For TiAl2Ag (P4/mmm), we search for the pressure that gives a density of 5.32 g/cm³ within 0.02 g/cm³, calculating each setting with SevenNet-0 in SevenNet. Keep in mind that calculations are available only at 0, 1.5, 3, 4.5 and 6 GPa, so the answer has to be one of these settings.

A first run at 0 GPa gives 5.24 g/cm³. So far the result is too low. Recall that pressure raises the density. Following that, we try 3 GPa next and obtain 5.42 g/cm³. The linear estimate through the last two runs is about 1.3 GPa. At 1.5 GPa, the nearest setting available, the result is 5.33 g/cm³. That is close enough to the target of 5.32 g/cm³, and the search ends after three runs.